Among crystals of space group Cmmm: which crystal has the degree of spin polarisation near the Fermi level we need

The task: among 10 crystals of space group Cmmm, find one whose degree of spin polarisation near the Fermi level is 24.93 %, within 2.00 %. We run LDA in SIESTA 5.4.2 for one crystal at a time. The geometry of each crystal was relaxed earlier, using PBEsol.

For each candidate we already know the mean atomic mass. The table lists it.

| candidate | mean atomic mass (u) |
|---|---|
| Co3Ir | 92.3 |
| MnCo2Pd5 | 88.1 |
| Fe2CoPt | 91.4 |
| Fe2PdPt | 103.3 |
| MnNi2Pd2Pt3 | 121.3 |
| MnFe2Ni2Pt3 | 108.7 |
| MnCo2Ni5 | 58.3 |
| Co3Pd | 70.8 |
| MnCo2Pt5 | 143.5 |
| Fe2NiPt | 91.4 |

Among crystals of space group Cmmm, a higher mean atomic mass mostly goes with a lower degree of spin polarisation near the Fermi level, according to earlier results. That helps us pick the next candidate.

First candidate: MnCo2Ni5. Its degree of spin polarisation near the Fermi level is 29.28 %.

The result is too high. We move to a higher mean atomic mass and take Co3Pd (70.8 u). It gives 75.34 %.

This is further from the target than before, even though Co3Pd was chosen by the rule of thumb. Clearly the mean atomic mass is not the only thing that matters. We keep going. We are above the target. So we look for a higher mean atomic mass. MnNi2Pd2Pt3, at 121.3 u, gives 17.66 %.

From the last two results, a straight line points to a mean atomic mass of roughly 114.9 u. We take MnFe2Ni2Pt3, with 108.7 u, as the closest. It gives 24.45 %.

So the search ends here, after four runs. This is the crystal we wanted.